On the biaxial strain in the (001) plane required for a specified volume per atom in Na2PtH4 (I4/mmm)

At which biaxial strain in the (001) plane does the volume per atom of Na2PtH4 (I4/mmm) come to 12.55 Å³, within a tolerance of 0.03 Å³? Calculations with r2SCAN, carried out in VASP, are used to answer this. Runs were possible at -1, 0, +1 and +2 % only, and the discussion below is confined to these settings.

Beginning at +1 %, the first run returns 12.95 Å³. At 0 %, the calculation gives 12.75 Å³. This setting was selected because the preceding value was too high and because stretching a crystal usually gives it more volume. The straight line defined by the last two results crosses the target at roughly -1.0 %. The run at -1 %, the nearest setting, gives 12.55 Å³. As this value is within the tolerance of the target, the search is concluded, having required three runs in total.